Which of 9 crystals of the Cu3Au type that contain platinum has a lattice parameter a of 4.056 Å, within 0.007 Å? We calculate the lattice parameter a one candidate at a time with PET-MAD-S 1.6 in UPET. For each candidate we already know the mean atomic mass, as listed below.

```
candidate  mean atomic mass (u)
ZnPt3                    162.66
Ag3Pt                    129.67
Pt3Sn                    175.99
Cu3Pt                     96.43
LuPt3                    190.05
Pd3Pt                    128.59
Au3Pt                    196.50
AgPt3                    173.28
GaPt3                    163.74
```

Among crystals of the Cu3Au type that contain platinum, a higher mean atomic mass mostly goes with a larger lattice parameter a, according to earlier results. This guides which candidate we try. First comes Cu3Pt, with a result of 3.685 Å. Since the value is too low, we try LuPt3, which has a higher mean atomic mass (190.05 u). It gives 4.061 Å. That makes this crystal the one we want, and we stop here.